Finding the share of Mg replaced by Zn at which Mg2SeS (I-42d) reaches a given volume per atom

The problem is to find the share of Mg replaced by Zn at which the volume per atom of Mg2SeS (I-42d) reaches 24.325 Å³, within 0.200 Å³. Calculations with PBEsol in the unnamed plane-wave code are used to answer it. Runs may be carried out at 0, 25, 50, 75 and 100 %, and at no other settings.

The calculation at 50 %, our starting point, gives 22.460 Å³.

Because the value is too low and its dependence on the setting is not yet known, a second run follows at 100 %. It gives 20.720 Å³.

Since the last step went the wrong way, we reverse direction and try 0 %. This gives 24.288 Å³.

The result is within the tolerance, so the target of 24.325 Å³ is met and no further runs are needed.